What we want is the biaxial strain in the (0001) plane at which GaAlN2 (P3m1) has an in-plane stress of 6.2 GPa, give or take 0.6 GPa. To find it, we run PW91 calculations in GPAW. The runs available to us cover -1.5, -0.75, +0.75 and +1.5 %, and nothing in between.

Starting with +0.75 %, the result is 3.3 GPa.

Here is the reasoning. The value is too low, and more stretching needs more tensile stress. Following that, we pick +1.5 % and get 6.3 GPa.

That is within the tolerance, so we stop.